Using the unnamed code with PBEsol, I looked for the shear strain between [001] and [110] at which the minimum direct gap of GaP (zinc blende) came to 1.80 eV, allowing a deviation of 0.01 eV. I was limited to runs at 0, +1.5, +3 and +4.5 %, so no intermediate settings were tried.

The first run, at +4.5 %, gave 1.54 eV. The result from the first run, made at an end setting, was too low. Because no setting existed past that end, the search could only continue in one direction, and +1.5 % gave 1.73 eV. The last two runs, joined by a straight line, pointed to about +0.4 %. The closest setting I could use was 0 %, and it gave 1.80 eV. The result was within the tolerance, which ended the search after three runs.